Hunting for a particular degree of spin polarisation near the Fermi level among crystals of space group P4mm

Here the search runs over 8 crystals of space group P4mm: the aim is a degree of spin polarisation near the Fermi level of 35 %, within 2 %, and each candidate is calculated on its own with optB88-vdW in VASP. The crystal structures had already been relaxed with PBEsol before these calculations were made.

Each candidate comes with a known mean atomic mass, listed here:

| candidate | mean atomic mass (u) |
|---|---|
| MnFe2Ni5Pt2 | 85.0 |
| MnFe2Pd5Pt2 | 108.9 |
| Ni3Pd2Pt3 | 121.8 |
| MnFe2Co5Pt2 | 85.1 |
| Fe2Ni3Pt3 | 109.1 |
| Mn3Co3Ni2N2 | 48.7 |
| Mn2Ni3Pt3 | 108.9 |
| Co2Ni3Pt3 | 109.9 |

Previous results for crystals of space group P4mm suggest a useful rule: where the mean atomic mass is higher, the degree of spin polarisation near the Fermi level is mostly higher too. The search makes use of this.

Beginning with Fe2Ni3Pt3, we obtain a degree of spin polarisation near the Fermi level of 56 %. The last result is too high. Going to a lower mean atomic mass means MnFe2Ni5Pt2, with 85.0 u, and its result is 34 %. With 34 %, MnFe2Ni5Pt2 hits the target of 35 %, after two runs in total.